The aim is to find the pressure at which MgTiO3 (I4/mcm) has a mean nearest-neighbour distance of 1.975 Å, within 0.001 Å. The runs use rigid-ion Morse in LAMMPS 22 Jul 2025. The possible settings are 0, 2, 4 and 6 GPa. Values between them were not calculated.

A first calculation at 0 GPa yields 1.983 Å. The result so far was too high. Since pressure usually brings the atoms closer together, the next run used 4 GPa. It gave 1.970 Å.

A straight line through the last two runs reaches the target at about 2.5 GPa. The nearest available setting is 2 GPa. It gives 1.977 Å. The results for 2 GPa and 4 GPa lie on either side of the target of 1.975 Å. These two settings are neighbours, so no setting between them is available. Neither result is within the tolerance. The nearer one is 2 GPa, at 1.977 Å. A straight line between them gives about 2.6 GPa.